The share of Ge replaced by Si is sought at which Ge (diamond) has a lattice parameter a of 5.52 Å, within 0.01 Å, using calculations with r2SCAN in the unnamed plane-wave code. Calculations are available only at 0, 37.5, 62.5, 87.5 and 100 %.

The search starts at 0 %, which gives 5.68 Å. The value from the first run, made at an extreme setting, exceeds the target. With the search thus confined to one side, 62.5 % follows and gives 5.52 Å. The search thus ends after two runs, the target of 5.52 Å being met within the tolerance.